The task is to find the biaxial strain in the plane normal to [111] at which Ge (diamond) has a pressure of 1.4 GPa, within 0.2 GPa. For this, calculations are made with PBE in the unnamed code. Calculations can be run only at the following settings: -2.5, -2.08, -1.67, -1.25, -0.83, -0.42, +0.42, +1.25, +1.67 and +2.5 %.

At +2.5 %, the first run gives -2.1 GPa. A value that is too low has been obtained. As stretching a crystal lowers the pressure in it, the next run is made at +0.42 %. This run yields -0.4 GPa.

If a straight line is drawn through the last two results, the target is reached at about -1.78 %. The run is made at the nearest available setting, -1.67 %, and gives 1.8 GPa. From the last two runs, a straight line gives about -1.29 % for the target. The closest available setting, -1.25 %, is chosen, and 1.3 GPa is found. This is within the tolerance, so the search is complete.